**Searching crystals of space group C2 that contain oxygen for a given minimum direct gap**

The workflow calculates the minimum direct gap of 10 crystals of space group C2 that contain oxygen, one at a time. It stops when a result lies within 0.1 eV of 4.9 eV. The calculations use PBEsol in GPAW 26.7.0. The following table lists the formation energy of each candidate. These values come from earlier calculations.

| candidate | formation energy (eV/atom) |
|---|---|
| CdSi2SnO7 | -2.20 |
| Si3TeO8 | -2.29 |
| GeSnO4 | -1.47 |
| SiGeSn2O8 | -1.78 |
| V2Pb3O8 | -1.88 |
| ZrSi4GeO12 | -2.64 |
| AuAsP2O7 | -1.46 |
| ZrSi2GeO8 | -2.56 |
| LaLuTa2O8 | -3.25 |
| GePb2O6 | -1.09 |

In earlier results for crystals of space group C2 that contain oxygen, the formation energy and the minimum direct gap mostly move in opposite directions. Candidates with a higher formation energy are therefore expected to have a smaller minimum direct gap. This guides the choice.

The search starts with Si3TeO8. The result is 3.9 eV.

The result lies below the target. The search moves to a lower formation energy. The next candidate is ZrSi4GeO12, with -2.64 eV/atom. It yields 4.9 eV.

The sought crystal has been found. No further candidates are checked.